**Exercise: screening crystals that contain oxygen for a chosen Young's modulus**

Using PBE+D3(BJ) in Quantum ESPRESSO, I calculate the Young's modulus of 9 crystals that contain oxygen one by one until one comes to 62 GPa, within 9 GPa.

For each candidate, the mean nearest-neighbour distance is known from earlier work, and I collect the values in the following table.

| candidate | mean nearest-neighbour distance (Å) |
|---|---|
| BiBrO (P4/nmm) | 2.62 |
| BiIO (P4/nmm) | 2.69 |
| MgO (rock salt) | 2.10 |
| ZnO (wurtzite) | 1.98 |
| BiClO (P4/nmm) | 2.57 |
| MgZnH4O4 (C2/m) | 1.21 |
| ZnO (P4_2/mnm) | 1.95 |
| AlOF (Pmmn) | 1.86 |
| AlHO2 (Pnma) | 1.37 |

I choose the candidates using a trend from earlier results: among crystals that contain oxygen, the Young's modulus is mostly lower where the mean nearest-neighbour distance is larger. For AlHO2, the first candidate, I get a Young's modulus of 283 GPa. Since the value is too high, I move to BiBrO, whose mean nearest-neighbour distance is larger at 2.62 Å. The result is 62 GPa. This is the crystal I was after, which ends the search.